# Tuning the band gap of Ga3InSe4 (P3m1) by biaxial strain in the (0001) plane

Using GPAW 26.7.0 with PBEsol+D3, I determine at which biaxial strain in the (0001) plane the band gap of Ga3InSe4 (P3m1) is 0.624 eV, to within 0.020 eV. I can run the calculations only at the following settings: -1.5, -1, -0.5 and 0 %.

My first calculation is at 0 %, with a result of 0.516 eV. -1 % is my second choice: the first run sat at one end of the available settings and returned a value that was too low, so the remaining options all lie on one side. The run with -1 % gives 0.751 eV. Drawing a straight line through the last two runs puts the target at roughly -0.46 %. I take -0.5 %, the nearest available, and get 0.633 eV. The result lies within the tolerance. I end the search after three runs.